Using PET-OMat-S in UPET, we searched for the share of Ga replaced by In at which the lattice parameter a of GaP (zinc blende) equalled 5.96 Å within 0.02 Å. Runs could be carried out only at 0, 25, 50, 75 and 100 %, so the search was restricted to these settings.

A first run was made at 25 %. It gave 5.62 Å.
As the first value was too low and its trend unknown, a second run was made at 0 %, which gave 5.51 Å.
That step moved away from the target, so we turned to 50 %, on the other side, and obtained 5.73 Å.
The last step went the right way but not far enough, so the next run was made further on, at 75 %. It gave 5.85 Å.
Treating the last two results as lying on a straight line gave an estimate of about 98 %, so the next run was made at 100 %, yielding 5.96 Å.
With the result inside the tolerance around the target of 5.96 Å, the search finished after five runs.